Screening crystals that contain arsenic by their volume per atom

Suppose we want a crystal with a volume per atom of 15.88 Å³, give or take 0.60 Å³, among 10 crystals that contain arsenic. We calculate the volume per atom of the candidates one by one with SCAN, using VASP 6.6.1.

The table below gives the known mean atomic mass of each candidate.

| candidate | structure | mean atomic mass (u) |
|---|---|---|
| AlInAsP | R3m | 61.9 |
| B4AsN3 | Pmm2 | 20.0 |
| GaInAs2 | Aem2 | 83.6 |
| Ga3InAs4 | P-4m2 | 78.0 |
| W4MoAs4C | P3m1 | 114.3 |
| AlFeAsN | P3m1 | 42.9 |
| B2AsN | P-4m2 | 27.6 |
| Al2InAsP2 | I-4m2 | 50.9 |
| GaAl3As4 | P-43m | 56.3 |
| In3AsPN | P3m1 | 77.4 |

For crystals that contain arsenic, earlier results show that the mean atomic mass and the volume per atom mostly rise together, so that a higher mean atomic mass goes with a larger volume per atom. We used this trend to pick the next candidate.

We begin the search with GaInAs2 and obtain a volume per atom of 25.33 Å³. Since we are above the target, we look for a lower mean atomic mass. For AlFeAsN it is 42.9 u, and the result is 16.05 Å³. With this result the crystal meets the requirement, and the search stops.